**Finding the biaxial strain in the (001) plane that gives ZrTi5N6 (C2/m) a chosen volume per atom**

We look for the biaxial strain in the (001) plane at which the volume per atom of ZrTi5N6 (C2/m) reaches 9.98 Å³ within 0.03 Å³, and answer this with r2SCAN calculations in VASP 6.6.1. Calculations are possible at -2, -1, 0, +1 and +2 % and at no intermediate or further settings.

The first run, at −1 %, gives 9.86 Å³. The current result is too low. It is known that stretching a crystal usually gives it more volume. The search accordingly steps to +1 %, where the value becomes 10.12 Å³. A linear estimate from the last two runs places the target near −0.1 %. We run at 0 %, the closest setting available, and obtain 9.99 Å³. The value falls within the tolerance, and the search concludes here.

The following table summarises all of these runs in the sequence in which they are carried out.

```
strain (%)  volume per atom (Å³)
−1                          9.86
1                          10.12
0                           9.99
```